For ZnGeP2 (I-42d), we search for the share of P replaced by Sb that gives a lattice parameter a of 5.772 Å, with a tolerance of 0.030 Å. The calculations use HSE06 in VASP. You can pick from 0, 25, 50, 75 and 100 %, and no other settings are possible for the runs.

Starting at 75 %, we obtain 5.967 Å. We are above the target and do not yet know which way to go, so we also run at 100 %. That gives 6.136 Å.

A linear estimate from the last two runs points to about 46 %. We take 50 %, the closest available setting, and get 5.785 Å. That falls within the tolerance, so the search is finished.